For SiGeO4 (P2_1/c), the biaxial strain in the (001) plane is varied until the volume per atom equals 8.97 Å³ within 0.02 Å³. Each run is a PBE calculation in VASP. The set of permitted settings is 0, +0.75, +1.5 and +2.25 %. Runs outside this set are not possible.

A first calculation at 0 % returns 8.86 Å³.

Stretching a crystal usually gives it more volume. With the value too low, this points to +0.75 % as the next setting. Result: 8.96 Å³. This is within tolerance of the target, and the search ends.